# Finding the biaxial strain in the (10-10) plane at which AlGaPN (P3m1) has a given density

Exercise: at which biaxial strain in the (10-10) plane does the density of AlGaPN (P3m1) reach 3.904 g/cm³, within 0.007 g/cm³? We answer this with calculations using LDA in SIESTA 5.4.2. The allowed settings are -3, -2, -1 and 0 %. We cannot run a calculation at any other setting.

Start with 0 %. The calculation returns 3.868 g/cm³. The value so far is too low. We know that stretching a crystal usually lowers its density. So the next setting is −1 %, on the side this points to. It gives 3.908 g/cm³. This value is close enough to the target of 3.904 g/cm³. The search stops here.